At which strain along [100] under uniaxial stress does the maximum atomic spin moment of MnFe2Co (C2/m) reach 2.388 μB, within 0.004 μB? Calculations with PBE in VASP 6.6.1 answer this. Only the settings -3.6, -2.4, -1.2 and 0 % are available for calculation.

At 0 %, the calculation returns 2.446 μB. No setting lies past the first one, and that first run gives a value that is too high. The search therefore turns to the remaining side and tries −2.4 %, which produces 2.388 μB. This result lies close enough to the target of 2.388 μB, and the search ends after two runs.